Selecting from crystals of space group Cm that contain phosphorus by minimum optical phonon frequency

Out of 12 crystals of space group Cm that contain phosphorus, one with a minimum optical phonon frequency of 38 cm⁻¹ is sought, within 2 cm⁻¹. Each candidate is calculated in turn with MACE-MPA-0 in MACE.

The table below gives the volume per atom of every candidate, taken from earlier calculations.

```
candidate  volume per atom (Å³)
Ta3Nb2P5                  15.48
Al2B3P3N2                 12.34
In6As5P                   29.15
In3SbAsP                  30.39
Al4AsP3                   21.27
In4P3Cl3                  26.45
AlGa5P4N2                 17.51
GaIn4Sb4P                 32.55
V5P4Br4                   19.90
Al5As4P                   22.81
Al3AsP2                   21.48
Al5SbAs5P                 23.75
```

Earlier results for crystals of space group Cm that contain phosphorus show that those with a larger volume per atom mostly have a lower minimum optical phonon frequency. This guides the choice of the next candidate.

The first calculation, for In6As5P, gives 45 cm⁻¹. The result is above the target. A crystal with a larger volume per atom is next, In3SbAsP at 30.39 Å³, and it gives 39 cm⁻¹. This crystal is the one that was looked for, and the search ends after two runs.